Which of the crystals that contain tellurium meets the density requirement

Among 11 crystals that contain tellurium, the task is to find one with a density of 3.897 g/cm³, within 0.100 g/cm³. The density is calculated with PBE in the unnamed plane-wave code, one candidate at a time. The table below lists the mean atomic mass of each candidate, which is already known.

```
candidate  structure  mean atomic mass (u)
Bi2Te5        P4/mmm                 150.9
CdTeSe3          R3m                  95.4
GaSb2Te2      P6/mmm                 113.7
TeO4          P6/mmm                  38.3
BiTe       CsCl type                 168.3
Mg3Te2O       I4/mmm                  57.4
Ga2GeTeSe       Cmmm                  83.7
Sn3Te          Im-3m                 120.9
BeTe        P4_2/mbc                  68.3
SiBi2Te5        Cmcm                 135.5
Mg2Te3O         Cmmm                  74.6
```

Among crystals that contain tellurium, a higher mean atomic mass has mostly gone together with a higher density in earlier results, and the search uses this to choose the next candidate.

A first calculation for Ga2GeTeSe gives a density of 4.253 g/cm³. Since the value is too high, the next choice is Mg2Te3O, with a lower mean atomic mass of 74.6 u. The result is 3.866 g/cm³. That value is close enough to 3.897 g/cm³, so this crystal is the one sought, found after two runs.